The question is which of 8 crystals of two elements has a volume per atom of 10.42 Å³, within 0.10 Å³. The volume per atom is calculated for one candidate at a time with LDA in VASP 6.6.1. Known values of the mean atomic mass for the candidates are as follows.

```json
[
  {"candidate": "Si3N4 (P31c)", "mean atomic mass (u)": 20.04},
  {"candidate": "CoRu2 (C2/c)", "mean atomic mass (u)": 87.02},
  {"candidate": "Mo6C5 (C2/m)", "mean atomic mass (u)": 57.80},
  {"candidate": "TiC (P6_3mc)", "mean atomic mass (u)": 29.94},
  {"candidate": "CrN (rock salt)", "mean atomic mass (u)": 33.00},
  {"candidate": "RuSi (rock salt)", "mean atomic mass (u)": 64.58},
  {"candidate": "Fe7Pd (Im-3m)", "mean atomic mass (u)": 62.17},
  {"candidate": "LiF (wurtzite)", "mean atomic mass (u)": 12.97}
]
```

Earlier results for crystals of two elements show that those with a higher mean atomic mass mostly have a larger volume per atom. This guides the choice of the next candidate.

Starting with TiC, one obtains 11.25 Å³.

Since the value is too high, the search moves to a lower mean atomic mass and takes Si3N4 (20.04 u), which yields 10.38 Å³.

The crystal sought has thereby been found, after two runs in total.